**In2AsP (P-4m2): volume per atom as controlled by strain along [001] under uniaxial stress**

Target: a volume per atom of 27.856 Å³ ± 0.020 Å³ for In2AsP (P-4m2). The setting varied is strain along [001] under uniaxial stress, and each run is a PBE calculation in VASP. The available settings are limited to -2, -1, 0, +1 and +2 %.

The first run, at 0 %, gives 28.008 Å³. The current value is too high, and stretching a crystal usually gives it more volume. The search therefore continued with −1 %, which produced 27.930 Å³. A straight line through the last two runs reaches the target at about −1.9 %. The nearest available setting is −2 %, which gives 27.848 Å³. This is within the tolerance of the target, so the search ends here.